**Locating the biaxial strain in the (0001) plane at which ZrHf3Nb2N6 (P3m1) attains a given volume per atom**

Calculations with PET-MAD-S 1.6 in UPET are used to locate the biaxial strain in the (0001) plane at which the volume per atom of ZrHf3Nb2N6 (P3m1) reaches 11.488 Å³ to within 0.010 Å³. Runs are limited to -3, -2, -1 and 0 %, and no intermediate settings are available.

At -2 %, the starting point, the result is 11.287 Å³. So far the value is too low. It is known that stretching a crystal usually gives it more volume. The search therefore moves to -1 %, which gives 11.381 Å³. Drawing a straight line through the two most recent points gives about +0.1 % for the target. The closest setting we can use is 0 %, and it yields 11.482 Å³. The target value is thus reached within the tolerance, and the search ends at this point.

A summary of these runs, in the order in which they were performed, is given in the following table.

| strain (%) | volume per atom (Å³) |
|---|---|
| -2 | 11.287 |
| -1 | 11.381 |
| 0 | 11.482 |